Goal: find the pressure that brings the lattice parameter a of Mo3Ge (Pm-3n) to 4.9495 Å within 0.0020 Å, using MACE-MPA-0 calculations in MACE. For this check, calculations are possible at 0, 1.5, 3, 4.5 and 6 GPa only, and I cannot add intermediate settings.

The first run, at 4.5 GPa, gives 4.9407 Å.

The value so far is too low. Since pressure usually shortens the lattice parameters, I moved to 3 GPa, which gave 4.9495 Å.

That is within tolerance, so I stopped there.